The task is to find the strain along [11-20] under uniaxial stress at which ZnSnO3 (R3c) has a transverse strain of -0.338 %, within 0.070 %. Each trial is a MACE-MPA-0 calculation in MACE. It should be borne in mind that the computations are limited to -2, -1, +1 and +2 %.

Starting at -1 %, the result is 0.334 %. Our value is too high at this stage. Since a crystal that is stretched in one direction usually shrinks across it, the next setting to try is +1 %, and it gives -0.321 %. We are within the tolerance, so the search is complete.